For Si3Ge (C2/m) we ask which pressure gives a density of 3.203 g/cm³ within 0.007 g/cm³. The answer comes from a series of PBEsol calculations carried out in GPAW 26.7.0. The available settings are 0, 1, 2, 3 and 4 GPa, and no others can be used for a run.

The first run, at 4 GPa, gives 3.270 g/cm³.

The value so far is too high. Since pressure raises the density, the next run uses 2 GPa, which gives 3.205 g/cm³.

This is close enough to 3.203 g/cm³, so the search is complete after two runs.